At which strain along [001] under uniaxial stress does the mean nearest-neighbour distance of TiO2 (I4_1/amd) reach 1.931 Å, within 0.001 Å? We answer this with PET-OMAD-S calculations in UPET. You can only run the calculation at the following settings: -2, -1, 0, +1 and +2 %.

Our first run is at 0 %. The result is 1.927 Å. This value is below the target. With only one point, the direction is not yet clear, so we try -2 % next and get 1.931 Å. We are within the tolerance now, so the search stops here after two runs.